Searching films with (001) faces for a chosen surface energy

The task is to pick from 13 films with (001) faces the one whose surface energy is 2.12 J/m², to within 0.10 J/m². Each candidate in turn is calculated with PET-OMat-S, using UPET 0.3.1.

We already know the mean nearest-neighbour distances from earlier calculations. They are:

```
candidate,crystal structure,film,mean nearest-neighbour distance (Å)
NiCu4(001),C2/m,10.9 Å,2.48
ZnBi(001),Pbca,12.7 Å,2.71
YSc2N3(001),Immm,4.9 Å,2.27
TiSi(001),Pnma,12.4 Å,2.47
PdBiSb(001),P-1,6.3 Å,2.78
MnSi(001),P2_13,9.1 Å,2.34
Co3Ir2(001),Immm,12.9 Å,2.47
NbIrSi(001),Pnma,14.5 Å,2.50
TaSeN(001),P2_1/c,8.4 Å,2.15
BaSi(001),Cmcm,22.5 Å,2.91
PbS(001),rock salt,15.0 Å,2.86
ZrTiO4(001),P2/c,7.6 Å,1.94
YBi(001),rock salt,9.4 Å,3.11
```

Among films with (001) faces, those with a larger mean nearest-neighbour distance mostly have a lower surface energy, according to earlier results. The search follows this. NiCu4(001) is tried first. Its surface energy is 1.68 J/m². This lies below the target. We move to a smaller mean nearest-neighbour distance and pick MnSi(001) (2.34 Å). It gives 2.06 J/m². This crystal fits. No further candidate is needed.